The aim is to find the pressure that brings the band gap of NbBiO4 (I-4m2) to 0.793 eV within 0.030 eV, using PBE calculations performed in CP2K. The available runs are restricted to the settings 0, 5, 10, 15 and 20 GPa.

A first calculation at 0 GPa gives 0.921 eV. Because the initial run was made at the extreme setting and its value was too high, the search could continue in one direction only. At 10 GPa the value is 0.655 eV. A straight line through the last two runs reaches the target at about 4.8 GPa. The nearest available setting is 5 GPa, which gives 0.787 eV. The value is within the tolerance of the target, so the search stops here, after three runs in total.